The task is to find the strain along [001] under uniaxial stress at which the mean nearest-neighbour distance of MnFe2 (C2/m) reaches 2.4509 Å, within 0.0020 Å. We answer this with MACE-MPA-0 calculations in MACE 0.3.16. The available settings are -1.2, 0, +1.2 and +2.4 %. Calculations at any other setting cannot be requested.

The first run, at 0 %, gives 2.4415 Å. The next run uses +1.2 %. It was chosen because the value so far is too low and because stretching a crystal usually moves its atoms apart. The result is 2.4459 Å. The linear estimate from the last two runs is about +2.6 %, so the next run is at +2.4 %, the nearest available setting. It gives 2.4503 Å. This meets the target within the tolerance, and the search is complete after three runs.